The aim is to find the biaxial strain in the (100) plane at which the strain normal to the plane of LiNiP2O7 (C2) equals -0.71 % to within 0.20 %. I use PBEsol calculations carried out with the unnamed code. I could only run calculations at -1.6, -0.8, +0.8 and +1.6 %, so the answer is restricted to these settings.

At -1.6 %, the first calculation yields 1.50 %. At this point my result was too high. It is known that a crystal that is stretched in a plane usually gets thinner across it, so the next setting I chose was +0.8 %, and it yielded -0.81 %. This matches the target of -0.71 % within the tolerance, so I stopped the search after two runs. Interpolated between the runs, the exact value of -0.71 % lies at about +0.696 %.